Target: an effective electron mass of 0.224 mₑ (tolerance 0.020 mₑ) among 11 crystals of four elements. I run r2SCAN+D3(BJ)-ATM in the unnamed code on one candidate after another. Earlier calculations give the following band gap for the candidates:

| candidate | structure | band gap (eV) |
|---|---|---|
| Al2GaIn2As5 | R3m | 0.68 |
| MgZn4S3O2 | Imm2 | 1.36 |
| Mg2Zn2CdSe5 | Imm2 | 2.04 |
| Li3Al2GaO6 | C2/m | 6.24 |
| Mg2Zn2CdS5 | Imm2 | 2.70 |
| LaTaGe2O8 | I-4m2 | 3.59 |
| Al5GaIn2As8 | I-4m2 | 1.43 |
| Ba3TaNbO8 | R3m | 5.29 |
| MgZn2Cd3O6 | P31m | 0.77 |
| MgHfSi2O7 | C2 | 5.55 |
| Mg2Zn2CdTe5 | Imm2 | 1.99 |

For crystals of four elements, earlier results suggest that the effective electron mass is mostly larger where the band gap is larger. I pick candidates on that basis.

1. I begin with Li3Al2GaO6 and get 0.540 mₑ.
2. Since the value is too high, I pick Ba3TaNbO8, whose band gap is smaller at 5.29 eV. Result: 0.446 mₑ.
3. A straight line through the last two results puts the target at a band gap of about 3.05 eV. Of the candidates left, Mg2Zn2CdS5 is nearest (2.70 eV), and it gives 0.237 mₑ.

This crystal meets the target of 0.224 mₑ, and the search is over.